A screen of crystals of two elements for a target band gap

The target is a band gap of 3.63 eV, within 0.30 eV. The candidates are 12 crystals of two elements. One candidate at a time is calculated with r2SCAN+D3(BJ) in GPAW. Before these calculations, all structures were relaxed with LDA.

The candidates and their known mean atomic masses are listed below.

| candidate | structure | mean atomic mass (u) |
|---|---|---|
| Ga2O3 | R-3c | 37.5 |
| K2Te | antifluorite | 68.6 |
| SiGe9 | Cm | 68.2 |
| AlN | wurtzite | 20.5 |
| BaSi6 | Cmcm | 43.7 |
| Li3N | P6_3/mmc | 8.7 |
| Ge9Sn | Cm | 77.2 |
| SiO2 | P3_121 | 20.0 |
| LaSi6 | Cmcm | 43.9 |
| GaP | R-3m | 50.3 |
| In2O3 | R-3c | 55.5 |
| Al2O3 | R-3c | 20.4 |

Earlier results for crystals of two elements show a trend. Those with a higher mean atomic mass mostly have a smaller band gap. This guides the choice of candidate. The calculation for Al2O3 comes first. Its band gap is 7.36 eV. The value is too high. The search moves to a higher mean atomic mass. For GaP, with 50.3 u, the result is 1.01 eV. The linear estimate from the last two results is a mean atomic mass of roughly 38.0 u. Ga2O3, with 37.5 u, is the closest of those left, and its result is 3.74 eV. This crystal is the one that was looked for.